### Finding the biaxial strain in the (10-10) plane at which CdZnS2 (P6_3mc) reaches a target density

For CdZnS2 (P6_3mc), we look for the biaxial strain in the (10-10) plane that brings the density to 4.550 g/cm³, within 0.009 g/cm³. The runs are done with MACE-MPA-0+D3(BJ) in MACE. Runs can only be done at -2, -1, 0, +1 and +2 %. Nothing in between is available.

At 0 %, the first calculation yields 4.511 g/cm³.

The value so far is too low. Since stretching a crystal usually lowers its density, the next run moves to -1 %, which gives 4.554 g/cm³. This meets the tolerance, which ends the search after two runs.